Searching crystals with the Heusler structure for a chosen electron mean free path at 300 K

Using PBEsol in the unnamed code, we search 14 crystals with the Heusler structure for one with an electron mean free path at 300 K of 5 nm, allowing a deviation of 1 nm. Candidates are calculated one at a time. The Fermi velocity of each candidate is known from earlier calculations and is listed below.

| candidate | mean Fermi velocity (×10⁵ m/s) |
|---|---|
| TiTaW2 | 5.4 |
| MgScZn2 | 7.0 |
| AlGaRu2 | 5.1 |
| Al2CoAg | 5.4 |
| Al2NiAg | 10.5 |
| TiTaMo2 | 5.0 |
| MgScAg2 | 5.3 |
| Al2CoCu | 5.6 |
| ZrAlCu2 | 7.2 |
| TaWMo2 | 7.3 |
| TiAlNi2 | 3.1 |
| Ru2SiGe | 8.9 |
| MgScAu2 | 7.4 |
| Li2TiAl | 3.4 |

We can narrow the search with a trend seen in earlier results for crystals with the Heusler structure: those with a higher Fermi velocity mostly also have a longer electron mean free path at 300 K.

We begin with MgScAu2. Its electron mean free path at 300 K comes out as 8 nm. Too high. The next choice is ZrAlCu2, with a lower Fermi velocity of 7.2 ×10⁵ m/s, and it yields 7 nm. Since the result is above the target, we look for a lower Fermi velocity. Al2CoCu, at 5.6 ×10⁵ m/s, gives 11 nm. Here the rule of thumb fails: the result for Al2CoCu lies further from the target. Other things besides the Fermi velocity matter, and we go on. Since the result is above the target, we look for a lower Fermi velocity. TiTaMo2, at 5.0 ×10⁵ m/s, gives 5 nm. That is close enough to 5 nm, and the search among the crystals is complete.